## The biaxial strain in the (110) plane at which AlSb (zinc blende) reaches a target electronic permittivity

Runs with r2SCAN in the unnamed plane-wave code are used to find the biaxial strain in the (110) plane at which AlSb (zinc blende) has an electronic permittivity of 10.127, to within 0.008. Calculations are available only at the following settings: -1.5, -0.75, 0, +0.75 and +1.5 %.

A first calculation at 0 % gives 10.209.
Too high so far. To find out which way to move, a second run is made at -1.5 %, and it yields 10.109.
The results at -1.5 % and 0 % lie on either side of the target. A run at -0.75 %, between them, gives 10.150.
The target of 10.127 is bracketed by the neighbouring settings -1.5 % and -0.75 %, but neither result lies within the tolerance. The closest is -1.5 %, which gives 10.109. A linear interpolation between the two results suggests that the target would be reached at around -1.17 %. No setting is therefore selected.